This section identifies which of 9 crystals of space group C2 that contain oxygen has a density of 5.897 g/cm³, within 0.200 g/cm³. We calculated candidates one by one with PBEsol in VASP. The known mean atomic mass of every candidate is listed below.

| candidate | mean atomic mass (u) |
|---|---|
| HfW2O6 | 71.35 |
| MgZn3Hg2O6 | 59.80 |
| ScAlSi2O7 | 21.83 |
| NaLiMn3O6 | 26.43 |
| Si3PbO8 | 34.95 |
| LaLuSi2O7 | 43.82 |
| BaTi2O5 | 39.13 |
| ZrTi2O6 | 31.44 |
| HfTiSi6O16 | 27.12 |

Among crystals of space group C2 that contain oxygen, a higher mean atomic mass mostly goes with a higher density, according to earlier results. This trend guided the search.

For ZrTi2O6, the first candidate, the density is 2.476 g/cm³. To raise the result, we chose MgZn3Hg2O6, whose mean atomic mass is higher (59.80 u). This gives 7.346 g/cm³. The result exceeds the target. LaLuSi2O7, with its lower mean atomic mass of 43.82 u, gives 5.437 g/cm³. The search ends here with no result. The mean atomic mass sought lies between 43.82 u and 59.80 u, as follows from the computed values and the search rule. None of the uncomputed candidates falls in this window. The closest result remains that of LaLuSi2O7, at 5.437 g/cm³, against a target of 5.897 g/cm³.